## CdF2 (fluorite): choice of biaxial strain in the (001) plane for a target strain normal to the plane

At what biaxial strain in the (001) plane does the strain normal to the plane of CdF2 (fluorite) reach -1.3 %, within 0.1 %? Calculations with LDA in VASP 6.6.1 answer this. Calculations can be run at -1.6, -0.8, +0.8 and +1.6 % and at no other settings.

First run: 0.7 % at -0.8 %.

A value that is too high calls for a change of setting. It is known that a crystal that is stretched in a plane usually gets thinner across it. This points to +1.6 %. With +1.6 %, the value is -1.3 %.

This is within the tolerance of the target. The search ends.